Using rev-vdW-DF2 in VASP 6.6.1, we look for the pressure at which AlB5N6 (Amm2) reaches a lattice parameter a of 5.82 Å, allowing a deviation of 0.04 Å. The calculations can only be run at the following settings: 0, 2, 4 and 8 GPa.

A first calculation at 0 GPa yields 6.61 Å. Our current result is too high. We know from physics that pressure usually shortens the lattice parameters. This points to 2 GPa as the next setting, and the calculation gives 6.31 Å. A straight line through the last two runs reaches the target at about 5.3 GPa. The nearest setting available is 4 GPa, which gives 6.11 Å. Drawing a straight line through the last two results, we expect the target near 6.9 GPa. We run the closest available setting, 8 GPa, and obtain 5.84 Å. This result is close enough to the target of 5.82 Å, and the search stops after four runs.